The aim is to find the biaxial strain in the (001) plane at which the volume per atom of Fe2Ni5Pt (Pmmm) reaches 11.232 Å³, within 0.010 Å³. Calculations with EAM in LAMMPS are used to answer this. At settings other than -3, -2, -1 and 0 %, no runs could be done.

At 0 %, the first calculation gives 11.295 Å³.

Up to this point the value was too high. It is known that stretching a crystal usually gives it more volume, so the search moved to -1 % and obtained 11.233 Å³. This is within the tolerance, so the search ended after two runs.